# The in-plane stress of TaNbN2 (Imm2) as a function of biaxial strain in the (001) plane

We look for the biaxial strain in the (001) plane at which the in-plane stress of TaNbN2 (Imm2) reaches 13.2 GPa, within 3.0 GPa, using PBEsol in GPAW. We can run at -3, -1.5, +1.5 and +3 % only.

First, at +3 %: 22.3 GPa.

The value so far is too high. Since more stretching needs more tensile stress, the next run uses +1.5 %, which gives 11.9 GPa. This lies within the tolerance of the target, so the search ends after two runs.